The target is a shortest interatomic distance of 1.885 Å for SiC (P6_3mc), within 0.002 Å, and the setting to be found is the uniaxial strain along z. All runs use PBE in the unnamed plane-wave code. The available settings are limited to -3, -2.25, -1.5, -0.75 and 0 %, and no runs are possible between or beyond them.

The first run, at -0.75 %, gives 1.888 Å. So far the result is too high. It is known that stretching a crystal usually moves its atoms apart, and this points to -1.5 % as the next setting. That run gives 1.879 Å. No available setting meets the tolerance. The target of 1.885 Å lies between the results for the neighbouring settings -1.5 % and -0.75 %, but neither result is close enough. The nearer one is -0.75 %, at 1.888 Å. A straight line between the two results reaches 1.885 Å at about -1.00 %.